The task is to find the biaxial strain in the (001) plane at which the minimum direct gap of KLaSn2O6 (I-42m) reaches 3.19 eV, within 0.03 eV. We answer this with HSE06@PBE calculations in GPAW. The geometries come from an earlier relaxation with r2SCAN. The settings we are able to run are -2, -1, 0, +1 and +2 %, and no others.

The first setting is 0 %, which gives 3.35 eV.

Since the value is too high and one run gives no direction, we try +2 % next, which gives 3.02 eV.

A straight line through the last two runs reaches the target at about +1.0 %. The nearest setting available is +1 %, which gives 3.19 eV.

The result lies within the tolerance, which completes the search.